### The minimum direct gap across crystals of two elements: locating a target value

Sequential PBEsol calculations in FLEUR MaX-R8.1 are used to identify, among 14 crystals of two elements, a crystal with a minimum direct gap of 2.467 eV within 0.100 eV. The calculations used structures relaxed at the HSE06 level.

Prior values of mean atomic mass for every candidate are given in the table below.

```
candidate,mean atomic mass (u)
BP (zinc blende),21
PbS2 (Fd-3m),90
ZnTe (P6_422),96
Sc2O3 (C2/m),28
ZnS (zinc blende),49
Au2S (Pn-3m),142
Cu3As (ReO3 type),66
ZrO2 (P2_1/c),41
La2O3 (P-3m1),65
SiO2 (rutile),20
CdSe (zinc blende),96
TlCl (rock salt),120
SiC (P3m1),20
PbTe (rock salt),167
```

Among crystals of two elements, previous calculations indicate that those with a higher mean atomic mass mostly have a smaller minimum direct gap, which is used to select the next candidate. For SiO2, the first candidate, the calculated minimum direct gap is 5.620 eV. Since the result is too high, the next candidate has a higher mean atomic mass. TlCl, with 120 u, gives 2.400 eV. With this result, the crystal matching the target of 2.467 eV is found.